**Hf3Ru3BiAsP (P-6): reaching a set lattice parameter c by adjusting pressure**

I am looking for the pressure at which the lattice parameter c of Hf3Ru3BiAsP (P-6) comes to 3.874 Å (within 0.004 Å), using PET-OMat-S in UPET 0.3.1. For this question I am limited to the settings 0, 2.5, 5 and 10 GPa, and I cannot place runs between them.

At 0 GPa I get 3.915 Å. The value so far was too high. Since pressure usually shortens the lattice parameters, I moved to 5 GPa, on the side this points to, and obtained 3.877 Å. With that, the target of 3.874 Å is met within the tolerance, after two runs in total.